**Maximum gap near the Fermi level as a criterion for choosing among point defects in crystals that contain bismuth**

For 12 point defects in crystals that contain bismuth, the maximum gap near the Fermi level is not yet known. The crystal that reaches 2.06 eV, within 0.10 eV, is located by calculating the candidates successively with PBEsol in Quantum ESPRESSO 7.5.

Listed below is the distance to the site's neighbours of each candidate, as found in earlier calculations.

```
candidate   crystal structure                                          defect  mean distance to neighbours (Å)
Bi2SeO2                I4/mmm                       F-doped, cell of 25 atoms                             2.47
Ca3BiN                  Pm-3m                                        14.3% Sn                             3.39
Al4Bi2O9                 Pbam                       F-doped, cell of 30 atoms                             1.86
Bi2SO2                 I4/mmm                       N-doped, cell of 25 atoms                             2.24
Si3Bi2O9               P6_3/m                      Sb-doped, cell of 28 atoms                             2.04
Sc2Ni2BiSb                R3m                                          25% Se                             2.58
AlBiO3                    R3c                                          25% Sn                             2.06
Na3BiO4                  Cmmm  25% N, −0.8% biaxial strain in the (001) plane                             2.39
BiFeO3                    R3c                      Pb-doped, cell of 30 atoms                             2.54
BiSbO4                   Cmmm                      Cl-doped, cell of 24 atoms                             2.53
SiBi12O20                 I23                       H-doped, cell of 33 atoms                             2.23
Ba2TaBiO6                 R-3                      Pb-doped, cell of 40 atoms                             2.33
```

The choice follows a trend seen in earlier results for point defects in crystals that contain bismuth, in which a larger distance to the site's neighbours mostly goes with a smaller maximum gap near the Fermi level. Starting with F-doped Al4Bi2O9, one obtains a maximum gap near the Fermi level of 2.20 eV. Since the value is too high, Sb-doped Si3Bi2O9 is calculated next, its distance to the site's neighbours (2.04 Å) being larger. The result is 3.50 eV. This runs counter to the guiding tendency: Sb-doped Si3Bi2O9 is further from the target than before. The distance to the site's neighbours accounts for the result only in part, and the search continues. As the result exceeds the target, the next candidate should have a larger distance to the site's neighbours. Sc2Ni2BiSb with 25% Se, with 2.58 Å, gives 0.24 eV. The last two results, joined by a straight line, suggest a distance to the site's neighbours of about 2.28 Å. Among the candidates not yet calculated, N-doped Bi2SO2 (2.24 Å) is closest. It gives 0.85 eV. This is too low, so a crystal with a smaller distance to the site's neighbours is taken next: AlBiO3 with 25% Sn, whose distance to the site's neighbours is 2.06 Å. It gives 2.63 eV. A straight line through the preceding two results points to a distance to the site's neighbours of about 2.12 Å. The candidate nearest this value is H-doped SiBi12O20 (2.23 Å), for which 2.08 eV is obtained. This crystal therefore meets the requirement, and the search ends.